Target: band gap of 5.50 eV, tolerance 0.30 eV, among 8 crystals with the fluorite structure. Band gap is computed per candidate, using GLLB-SC in GPAW. The crystal structures used here had been relaxed with r2SCAN.

Mean atomic mass is already known for all candidates:

```
candidate  mean atomic mass (u)
ZrO2                      41.07
BaCl2                     69.41
HgF2                      79.53
CaF2                      26.02
HfO2                      70.16
CdF2                      50.14
SrI2                     113.81
SrF2                      41.87
```

Among crystals with the fluorite structure, earlier results link a higher mean atomic mass to a smaller band gap in most cases. The search uses this to pick the next candidate. Starting with BaCl2, the band gap comes out as 9.73 eV. The result is above target, so SrI2, with a higher mean atomic mass of 113.81 u, is next. It gives 5.62 eV. That matches the target of 5.50 eV, so this crystal is the answer. Search closed after two runs.